**Finding the biaxial strain in the (001) plane that gives Mg3Zn4CdO8 (Pm) a chosen mean nearest-neighbour distance**

For Mg3Zn4CdO8 (Pm), the question is which biaxial strain in the (001) plane brings the mean nearest-neighbour distance to 1.9966 Å within 0.0010 Å. Calculations with MACE-MPA-0+D3(BJ) in MACE were used to find out. Only a fixed set of settings was available for the calculations, namely -1.5, 0, +1.5 and +3 %, so the answer has to be one of these.

A first run was made at 0 %, and the result is 1.9871 Å. It is known that stretching a crystal usually moves its atoms apart. As the result up to this point was too low, this pointed towards +1.5 %, which gave 1.9964 Å. As this falls within the tolerance, no further runs were needed.